I want the Debye temperature of TiB2 (P6/mmm) to come to 1165.22 K, within 30.00 K, and I search for the share of Ti replaced by Nb that achieves this with PBEsol calculations in VASP. You can choose among 0, 33.3, 66.7 and 100 %, since these are the settings at which runs can be done.

The first calculation is at 0 %. It gives 1232.20 K.

Too high on the first run, at a setting that cannot be pushed further: so the remaining candidates all lie on one side. The next run uses 66.7 % and gives 990.86 K.

I fit a straight line to the last two runs and read off about 19 %. The run at 33.3 %, the nearest available setting, gives 1091.52 K.

The target of 1165.22 K falls between the results of the neighbouring settings 0 % and 33.3 %, and neither lies within the tolerance. So I end without a match and note 0 % as the closest, with 1232.20 K. Drawing a straight line between the two results, I estimate about 16 %.